Finding the pressure that gives Mg2Sn (antifluorite) a chosen maximum zone-centre phonon frequency without LO shift

For Mg2Sn (antifluorite), we searched for the pressure at which the maximum zone-centre phonon frequency without LO shift equals 202 cm⁻¹ to within 1 cm⁻¹, using MACE-MPA-0 as implemented in MACE 0.3.16. Only the settings 0, 0.5, 1 and 2 GPa are accessible in these calculations.

Starting at 0 GPa, we obtain 199 cm⁻¹. Because the first run was made at an extreme setting and its value came out too low, the search can move in one direction only. With 1 GPa, the result is 206 cm⁻¹. A straight line through the last two runs reaches the target at about 0.43 GPa. The nearest available setting is 0.5 GPa, which gives 202 cm⁻¹. The result falls within the tolerance, which completes the search after three runs.